# Search over share of Cd replaced by Zn for a given bulk modulus in Cd5SeS4 (Imm2)

This section looks for the share of Cd replaced by Zn at which the bulk modulus of Cd5SeS4 (Imm2) is 68.6 GPa, within 2.0 GPa. All runs use Stillinger-Weber in LAMMPS. Calculations can be carried out only at the following settings: 20, 60, 80 and 100 %.

The search starts at 60 %, which gives 72.3 GPa. To find the direction, a second run is made at 100 %, because the first value is too high. The result is 81.5 GPa. A run on the other side, at 20 %, follows because the last step led away from the target. It gives 63.5 GPa. Results for the neighbouring settings 20 % and 60 % lie on either side of the target of 68.6 GPa, and both miss the tolerance. Closest is 60 %, which gives 72.3 GPa. A linear estimate between the two puts the target at about 43 %.